Locating the share of V replaced by Nb at which V3WO8 (Pmmm) attains a given lattice parameter c

For V3WO8 (Pmmm), the share of V replaced by Nb is sought at which the lattice parameter c equals 6.67 Å to within 0.02 Å. The calculations employ PBE and were run in VASP 6.6.1. Only the settings 0, 33.3, 66.7 and 100 % are open to calculation in the present work.

The initial run was made at 33.3 % and produced 6.79 Å.

The value exceeds the target, but from one run it cannot be told which way to go. A second calculation at 0 % was carried out for this reason and yielded 6.67 Å. This lies within the tolerance of the target, and the search is concluded after two runs.